**Searching crystals that contain selenium for a target mean nearest-neighbour distance**

Among 12 crystals that contain selenium, we want one whose mean nearest-neighbour distance comes to 2.6622 Å, within 0.0500 Å. Calculations run one candidate at a time with LAK in VASP 6.6.1. For every candidate, the mean atomic mass is known in advance. Here they are:

| candidate | structure | mean atomic mass (u) |
|---|---|---|
| ZrHfSe4 | I-4m2 | 97.60 |
| GaAgSeS | I2_12_12_1 | 72.16 |
| CsLuSeS | P2/m | 104.73 |
| Mg2SeS | P3m1 | 39.91 |
| CsLuSe2 | R-3m | 116.46 |
| KSeCN | Pbcm | 36.02 |
| Mg2TeSe | R3m | 63.80 |
| SrSnSe3 | cubic perovskite | 88.65 |
| BeSeO4 | I-4 | 25.33 |
| SrHfSe3 | cubic perovskite | 100.60 |
| BeCd3Se4 | P-43m | 82.77 |
| ZrSe | WC type | 85.10 |

In earlier results for crystals that contain selenium, the ones whose mean atomic mass is higher mostly have a mean nearest-neighbour distance that is larger, so the mean atomic mass is a useful guide here.

Our first calculation is for BeCd3Se4 and gives 2.4528 Å. Below the target. ZrHfSe4 has a higher mean atomic mass, 97.60 u, and gives 2.6690 Å. The calculation for ZrHfSe4 gives 2.6690 Å and meets the target. The search took two runs.